Which of 9 crystals that contain nickel has a mean nearest-neighbour distance of 2.407 Å, within 0.020 Å? The mean nearest-neighbour distance is calculated with PET-OMat-S+D3(BJ) in UPET for one candidate at a time. For each candidate the mean atomic mass is known in advance:

```
candidate	mean atomic mass (u)
KNaNiF4 (I4mm)	28.1
NiPS3 (C2/m)	37.2
NiH12C12N2Cl4 (P-1)	12.4
InNi2SbO6 (R3)	45.0
Ti2NiPtSi2 (Pmc2_1)	67.6
RbNiCl3 (P6_3/mmc)	50.1
Na2GaNiF7 (Imma)	27.9
K4Mg3NiF12 (Im-3m)	25.8
NiRuSi2 (P2_1)	54.0
```

For crystals that contain nickel, earlier results indicate that mean atomic masses and mean nearest-neighbour distances mostly rise together. Candidates are chosen accordingly.

The first candidate is NiH12C12N2Cl4, with a mean nearest-neighbour distance of 1.281 Å. That is too low. Next comes a crystal with a higher mean atomic mass: NiRuSi2, at 54.0 u. It gives 2.355 Å. Below target. Ti2NiPtSi2, whose mean atomic mass is higher at 67.6 u, gives 2.402 Å. This crystal matches the target of 2.407 Å. The search ends after three runs.